Screening crystals of three elements for a wanted minimum direct gap

Among 13 crystals of three elements, the goal is a minimum direct gap of 1.43 eV, within 0.10 eV. Candidates are calculated individually with TASK using GPAW 26.7.0. The atomic positions and cell shapes were taken from a prior r2SCAN relaxation. The mean atomic mass is already known for every candidate, as listed below.

```
candidate	mean atomic mass (u)
Cd4Se3S (P-43m)	90
BaZrSe3 (cubic perovskite)	93
RbCaF3 (cubic perovskite)	37
HfPdSn (half-Heusler)	135
ZrTeO (half-Heusler)	78
Sr6TiO8 (Fm-3m)	47
GaAgTe2 (I-42d)	108
GaAsS4 (I-4)	45
Al2SbAs (Pmn2_1)	63
CaCo2O4 (spinel)	32
Zr3HfSe8 (P-43m)	90
CsSnBr3 (cubic perovskite)	98
TlBiSe2 (R-3m)	143
```

Among crystals of three elements, the earlier results show a trend: a higher mean atomic mass mostly comes with a smaller minimum direct gap. This tells us where to look.

1. The first candidate, CsSnBr3, gives 1.30 eV.
2. Too low, so the next choice is BaZrSe3, whose mean atomic mass is lower at 93 u. The result is 1.28 eV.
3. The rule of thumb fails for BaZrSe3, whose result is further off. The mean atomic mass is only part of the picture, so the search continues. Since the result is too low, I moved to a crystal with a lower mean atomic mass, namely Zr3HfSe8 (90 u), which gives 1.42 eV.

With this result the crystal counts as a match for 1.43 eV, and no further candidates need to be checked.